Which of the crystals that contain gallium has the wanted band gap

Among 10 crystals that contain gallium, we look for one with a band gap of 0.49 eV, to within 0.10 eV. Each candidate is calculated in turn with HSE06, using the unnamed code.

The table below gives the mean nearest-neighbour distance of the candidates, as found in earlier calculations.

| candidate | mean nearest-neighbour distance (Å) |
|---|---|
| GaNi4Ge3 (Im-3m) | 2.519 |
| LaGa2 (I4_1/amd) | 2.778 |
| GaCdCuS3 (Cc) | 2.323 |
| GaN (wurtzite) | 1.945 |
| Ga4Sb3P (P-43m) | 2.515 |
| Ba3GaO5 (I4/mcm) | 2.231 |
| AlGaCu10Hg4 (Cmmm) | 2.595 |
| Zn2GaPN4 (I-4) | 1.786 |
| AlGaIn2As4 (R3m) | 2.505 |
| GaCu2BSe4 (I-4) | 2.210 |

Earlier results for crystals that contain gallium show that those with a larger mean nearest-neighbour distance mostly have a smaller band gap, and this guides the choice.

1. We start with Zn2GaPN4, which gives 3.86 eV.
2. That is too high, so we turn to a crystal with a larger mean nearest-neighbour distance: Ga4Sb3P, whose mean nearest-neighbour distance is 2.515 Å. It gives 0.54 eV.

The search is complete after two runs, since this crystal meets the requirement.